Minimum optical phonon frequency across crystals of space group P3m1: finding a crystal with a set value

Suppose a minimum optical phonon frequency of 117 cm⁻¹ is required, within 4 cm⁻¹. Which of 11 crystals of space group P3m1 provides it? We calculate candidates one at a time, using VASP 6.6.1 with PBEsol.

Before starting, we collect the bulk modulus of each candidate from earlier calculations in a table.

| candidate | bulk modulus (GPa) |
|---|---|
| AlIn2Sb2P | 50.8 |
| HgCdSe2 | 51.5 |
| Sc3Al2InN6 | 218.5 |
| Al2GaAs2P | 76.0 |
| GaBSbP | 91.5 |
| Ag2ICl | 34.1 |
| AlIn3N4 | 147.5 |
| Zn3Te2Se | 54.0 |
| Sc3Ga2InN6 | 213.1 |
| NbVN2 | 245.1 |
| SrAlGeH | 52.5 |

To guide the choice, we use a trend from earlier results for crystals of space group P3m1: those with a higher bulk modulus mostly have a higher minimum optical phonon frequency.

A first calculation on Sc3Ga2InN6 returns 75 cm⁻¹. Too low, then. Next is NbVN2, whose bulk modulus of 245.1 GPa is higher, and it yields 114 cm⁻¹. That result matches the target of 117 cm⁻¹, and the search stops after two runs.